Locating a desired longitudinal speed of sound among crystals of space group Pm that contain sulfur

The aim was to identify which of 15 crystals of space group Pm that contain sulfur had a longitudinal speed of sound of 7.519 km/s within 0.100 km/s. Candidates were calculated one after the other with PBEsol in VASP.

The volume per atom of each candidate, known from earlier calculations, is listed below.

```
candidate    volume per atom (Å³)
K2Y2S3O                      23.3
GaIn3S4                      22.2
Ga4SeS3                      22.8
Ba2SeSO6                     16.5
AlGaIn2SeS3                  22.0
Mg2ZnCdS3O                   19.5
Cd4TeSe2S                    28.7
Fe2Se3S                      15.2
Ga2In2SeS3                   21.8
K2Y2SO3                      18.3
Fe2SeS3                      13.8
AlIn3S4                      22.4
MgZn2CdS4                    21.4
Mg2ZnCdSO3                   14.8
Al3InS4                      21.0
```

Among crystals of space group Pm that contain sulfur, a larger volume per atom had mostly gone with a lower longitudinal speed of sound in earlier results, and this was used to select the next candidate. We began with K2Y2SO3, which gave 5.414 km/s. Since the value fell short of the target, the next candidate was chosen with a smaller volume per atom. The calculation for Fe2SeS3 (13.8 Å³) yielded 7.552 km/s. The result met the target of 7.519 km/s within the tolerance, and this crystal was taken as the one sought.